**Which biaxial strain in the (10-10) plane gives CuAuSn2 (P-3m1) the wanted mean nearest-neighbour distance**

I want to know at which biaxial strain in the (10-10) plane the mean nearest-neighbour distance of CuAuSn2 (P-3m1) reaches 2.658 Å, within 0.002 Å. I answer this with PBEsol calculations in SIESTA 5.4.2. The available runs cover -2.4, -1.6, -0.8 and 0 % and nothing in between.

My first calculation is at 0 %. It gives 2.676 Å. With the value too high, I used what is known from physics: stretching a crystal usually moves its atoms apart. That pointed me to -1.6 %, and the run gave 2.653 Å. The runs at -1.6 % and 0 % bracket the target. Next is -0.8 %, between the two: 2.665 Å. No available setting hits the target of 2.658 Å within the tolerance. It lies between the results of -1.6 % and -0.8 %, which are next to each other. Of these two, -1.6 % comes closest, giving 2.653 Å. By a straight line between them, the target would be reached at about -1.27 %.